At which biaxial strain in the (001) plane does the elastic constant C33 of MgZnTe2 (P-4m2) come to 72.77 GPa, within 1.00 GPa? The question is addressed by calculations with PBEsol, carried out in Quantum ESPRESSO. Runs can be carried out at -4.5, -3, -1.5 and 0 %, and at no other settings.

The first run, at 0 %, gives 59.97 GPa.

Because the opening run at the extreme end of the range already produced a value below the target, the search could move in one direction only. At -3 % the result was 73.04 GPa.

Since the target of 72.77 GPa is met within the tolerance, the search stops here.

An interpolation between the calculated points places exactly 72.77 GPa at about -2.94 %.